We now ask which of 15 crystals that contain selenium has a minimum direct gap of 1.36 eV, within 0.05 eV. The minimum direct gap is calculated with PW91 in FLEUR MaX-R8.1, one candidate at a time. Before these calculations, the structures were relaxed with a different method, PBE.

We already know the mean atomic mass of each crystal, and the table gives these values.

| candidate | structure | mean atomic mass (u) |
|---|---|---|
| GaAgSe2 | I-42d | 83.9 |
| Zn2SeS | P-4m2 | 60.4 |
| Cd3HgSeS3 | P3m1 | 89.1 |
| Pb5Se3S2 | R-3m | 133.7 |
| ZnGa2Se4 | I-4 | 74.4 |
| MgPbTeSe | R3m | 109.5 |
| Pb2TeSe | R-3m | 155.2 |
| Zn2SeS | P6_3mc | 60.4 |
| SnPbTeSe | R3m | 133.1 |
| Zn3HgSeS3 | P3m1 | 71.5 |
| Mg6ZnSnSe8 | C2/m | 60.1 |
| MgCdSeS | Pmm2 | 61.9 |
| ScBiSeO2 | I4mm | 73.0 |
| CaPbSe2 | P4/mmm | 101.3 |
| CaLa4CdSe8 | I-4 | 95.7 |

In earlier results for crystals that contain selenium, crystals whose mean atomic mass is higher mostly have a minimum direct gap that is smaller. This gives us a reasonable order in which to try the candidates. We begin with ScBiSeO2, which gives 1.89 eV. The result is above the target. We therefore choose a candidate with a higher mean atomic mass, namely CaPbSe2 at 101.3 u, and obtain 0.76 eV. A linear estimate gives a mean atomic mass of about 86.3 u. Among the remaining candidates, GaAgSe2 comes closest at 83.9 u. It gives 0.15 eV. For GaAgSe2, the value went the wrong way, contrary to the rule of thumb. The mean atomic mass evidently does not decide everything, and the search goes on. We are below the target, and a crystal with a lower mean atomic mass comes next: ZnGa2Se4, at 74.4 u. Its result is 1.35 eV. That matches the target of 1.36 eV, so this is the crystal we wanted, and the search is complete after four runs.